**Matching the Drude plasma energy of InTe (rock salt) to a target value through the biaxial strain in the (111) plane**

Calculations with PBEsol in the unnamed code are used to find the biaxial strain in the (111) plane at which InTe (rock salt) has a Drude plasma energy of 6.91 eV, to within 0.01 eV. No settings other than -3, -2, -1 and 0 % were considered in the runs.

At -2 %, the first run yields 6.96 eV. With the value too high and only one run available, the direction is unknown. A second run is therefore made at 0 %, giving 6.88 eV.

A straight line through the last two runs reaches the target at about -0.8 %. The nearest available setting, -1 %, gives 6.91 eV. This result lies within the tolerance, so no further runs are made.

The complete sequence of runs is given in the table below.

```
strain (%)	Drude plasma energy (eV)
-2	6.96
0	6.88
-1	6.91
```